The task is to find, among 8 crystals that contain oxygen, a crystal with an effective hole mass of 2.619 mₑ, to within 0.020 mₑ. Each candidate is calculated separately with RPBE in SIESTA. These results rest on structures relaxed with LDA, which is another method than the one used here. We start from values found in earlier calculations. The following table gives the minimum direct gap for each candidate.

| candidate | minimum direct gap (eV) |
|---|---|
| Ge3SnO8 (C2/m) | 1.497 |
| ScInO3 (R-3) | 3.814 |
| BaCaZr2O6 (Pm) | 3.499 |
| BaCaHf2O6 (Pm) | 3.913 |
| BaCaTi2O6 (Pm) | 2.267 |
| MgSiO3 (C2/m) | 5.175 |
| SnPbBi2O6 (R3) | 2.384 |
| Ca2TaAlO6 (I4/m) | 4.198 |

In earlier results for crystals that contain oxygen, crystals with a larger minimum direct gap mostly show a larger effective hole mass. The choice of candidate follows this trend. We start the search with BaCaZr2O6 and obtain 1.681 mₑ. That is too low, so next we pick a crystal with a larger minimum direct gap: MgSiO3, at 5.175 eV. It gives 2.622 mₑ. That value is near enough to the target, and we stop here with this crystal.